Which of 12 films that contain zirconium has a density of states near the Fermi level of 0.274 states/eV per atom, within 0.030 states/eV per atom? The density of states near the Fermi level is calculated for one candidate at a time, with r2SCAN in the unnamed plane-wave code.

Each candidate has a known mean nearest-neighbour distance from earlier calculations. See the table.

```
candidate         crystal structure                     film  mean nearest-neighbour distance (Å)
ZrHfSn(10-10)                 P-62m                    6.7 Å                                 2.93
ZrTiSi2Ge2(110)                F222                    4.4 Å                                 2.55
ZrFe6Ge4(0001)                 R-3m                   19.7 Å                                 2.53
Zr3NbC2N2(11-20)               R-3m                    8.1 Å                                 2.18
ZrNb3C4(11-20)                 R-3m                    4.8 Å                                 2.18
ZrHf(11-20)                 WC type                    4.8 Å                                 2.97
Zr2Al(101)                   I4/mcm                   12.7 Å                                 2.82
ZrHfSi2(100)                      –  11 Å, Zr at the surface                                 2.61
Zr6GeBi2(10-10)               P-62m                   13.2 Å                                 2.85
ZrTi2NbSi4(100)                   –  10 Å, Nb at the surface                                 2.55
ZrHfCo4Si4(010)                C2/m                    3.7 Å                                 2.30
Zr2TaSiC4(11-20)               P3m1                    5.1 Å                                 2.00
```

For films that contain zirconium, those with a larger mean nearest-neighbour distance mostly have a higher density of states near the Fermi level. This guides the choice.

The calculation for ZrNb3C4(11-20) comes first. It gives a density of states near the Fermi level of 0.493 states/eV per atom. Too high. Next is Zr2TaSiC4(11-20), whose mean nearest-neighbour distance is smaller (2.00 Å). The result is 0.286 states/eV per atom. So this is the crystal we wanted. It meets 0.274 states/eV per atom.